Question: at which strain along [001] under uniaxial stress does the volume per atom of NiPdGe2 (Pmn2_1) reach 14.75 Å³, within 0.01 Å³? We answer this with r2SCAN calculations in the unnamed plane-wave code. The list of possible settings is fixed: -1, -0.5, 0, +0.5 and +1 %. Runs at other settings are not possible.

The first run, at 0 %, gives 14.80 Å³. The last result is too high. The relevant physics is that stretching a crystal usually gives it more volume. −0.5 % lies on the side this suggests. Its result is 14.78 Å³. A straight line through the last two points hits the target near −1.25 %. Running at −1 %, the closest setting, gives 14.75 Å³. This value is close enough to the target of 14.75 Å³. The search took three runs.